In this part I wanted to find out at which strain along [110] under uniaxial stress the volume per atom of HfNi5 (F-43m) reaches 12.57 Å³, within 0.02 Å³. To answer this I ran calculations with PBE in VASP 6.6.1. The settings available to me were -3, -1.5, 0, +1.5 and +3 %, and no others.

I began with a run at 0 %, which gave 12.40 Å³.

Because stretching a crystal usually gives it more volume, and my value was too low, I tried +3 % next and obtained 12.56 Å³.

Since this lies within the tolerance, I took it as the final result and stopped.